**Biaxial strain in the (001) plane needed to reach a target band gap in InP (zinc blende)**

The task is to find the biaxial strain in the (001) plane at which InP (zinc blende) has a band gap of 0.311 eV, to within 0.006 eV. The calculations use WC in FLEUR. Before these calculations, the structures had been relaxed with another method, PBE. The runs were limited to -2, -1, 0 and +1 %, and any answer has to be chosen from among these settings.

A first calculation at -2 % yields 0.327 eV.

The search began at one boundary of the settings, where the value proved too high. Moving to the only side left, it tries -1 % and finds 0.313 eV.

This meets the target within the tolerance, and the search stops after two runs.